Which of 11 crystals that contain yttrium reaches a volume per atom of 14.3 Å³, within 0.5 Å³? We answer by computing candidates in turn with PET-MAD-S 1.6 in UPET 0.3.1.

The following table gives the known mean atomic mass for all candidates.

\begin{tabular}{lr}
\hline
candidate & mean atomic mass (u) \\
\hline
YAlN2 (P4/mmm) & 35.98 \\
YHSe (P-6m2) & 56.30 \\
Y6GaInC2 (Fm-3m) & 74.20 \\
YAl2Ga4InN8 (Pm) & 40.54 \\
YSc2AlN4 (I4/mmm) & 32.73 \\
YNi2B2C (I4/mmm) & 39.99 \\
LuYO3 (P3m1) & 62.37 \\
Y2O3 (P4\_2/mcm) & 45.16 \\
Y2Sc2BN5 (I4/mmm) & 34.86 \\
Y2Tl2S3O (Pm) & 87.34 \\
YOF (R-3m) & 41.30 \\
\hline
\end{tabular}

Among crystals that contain yttrium, those with a higher mean atomic mass mostly have a larger volume per atom, according to earlier results. The search uses this trend. YAl2Ga4InN8 is calculated first. The result is 12.4 Å³. The result is too low. We therefore pick a crystal with a higher mean atomic mass: Y2O3, at 45.16 u. It gives 16.0 Å³. A straight line through the last two results puts the target at a mean atomic mass of about 42.98 u. Among the remaining candidates, YOF comes nearest, at 41.30 u. It gives 13.2 Å³. A total of three runs did not yield the wanted crystal. The search rule, together with these results, points to a mean atomic mass between 41.30 u and 45.16 u. None of the untried candidates has a mean atomic mass within these bounds. The result closest to the target was that of YOF, at 13.2 Å³.